A series of PET-OMat-S calculations in UPET 0.3.1 was undertaken to establish the pressure at which the lattice parameter c of KNa3Ga6 (I4mm) lies within 0.0400 Å of 13.5576 Å. Runs are possible at 0, 1.5, 3 and 4.5 GPa and at no other settings.

The initial run was made at 4.5 GPa and produced 13.0497 Å.
It is established that pressure usually shortens the lattice parameters. Given that the value so far is too low, the next setting to examine is 1.5 GPa, and its result is 13.5643 Å.
This lies within the tolerance of the target, and the search is concluded after two runs.
Between the runs, an interpolation places the exact value of 13.5576 Å at about 1.54 GPa.